The task is to locate the biaxial strain in the (0001) plane for which the band gap of GaS (P6_3/mmc) equals 1.710 eV, with a tolerance of 0.040 eV. All runs use r2SCAN in GPAW. For the relaxation of the structures, which was done first, PBE+D3(BJ) was used. Because the runs were restricted to 0, +1.5, +3 and +4.5 %, intermediate settings are not considered here.

The first run, at 0 %, gives 1.830 eV. Because the opening run at the extreme end of the range already produced a value above the target, the search could move in one direction only. At +3 % the result was 1.442 eV. According to a linear estimate from the last two runs, the target lies at about +0.9 %. A run at the nearest available setting, +1.5 %, gives 1.718 eV. That value is acceptable, and the search is complete.

Listed in the table that follows are all of the runs discussed above, from first to last.

| strain (%) | band gap (eV) |
|---|---|
| 0 | 1.830 |
| 3 | 1.442 |
| 1.5 | 1.718 |